Locating a specified minimum direct gap among crystals of space group R-3

The search covers 11 crystals of space group R-3. Target: a minimum direct gap of 4.334 eV, tolerance 0.100 eV. Each candidate is calculated separately with PBEsol in the unnamed code.

Formation energy for each candidate, from earlier calculations:

```
candidate  formation energy (eV/atom)
MgHfSe3                        -1.235
NbGaF6                         -2.757
ScGaO3                         -2.740
YCu3S3                         -0.922
Li2NbVO6                       -2.425
In2CdSiO6                      -1.773
SrHfO3                         -3.351
MgHfF6                         -3.706
Sr2ScBiO6                      -2.516
La2AlGaO6                      -3.082
SrTiO3                         -3.141
```

The choice of candidate follows a trend seen in earlier results for crystals of space group R-3. There, a higher formation energy mostly comes with a smaller minimum direct gap.

Candidate 1: Sr2ScBiO6. Result: 2.211 eV.

The result is below the target, so the next candidate has a lower formation energy: MgHfF6, at -3.706 eV/atom. It gives 7.582 eV.

Joining the last two results by a straight line gives a formation energy of roughly -2.986 eV/atom for the target. The closest candidate left is La2AlGaO6, with -3.082 eV/atom. It gives 4.331 eV.

This is the crystal sought, and the search ends.